At what thickness of a film with (11-20) faces does InAg (WC type) reach a surface energy of 0.548 J/m², within 0.003 J/m²? Calculations with PBEsol in VASP 6.6.1 can answer that, as follows. The set of settings is fixed at 4.8, 6.4, 7.9 and 9.5 Å, and runs outside that set are not possible.

The first calculation is at 9.5 Å and yields 0.542 J/m².

At an end of the range, the first value was too low. There is nothing further out to try, so the search steps inward to 7.9 Å, where the value is 0.549 J/m².

This result is close enough to 0.548 J/m², and the search ends after two runs.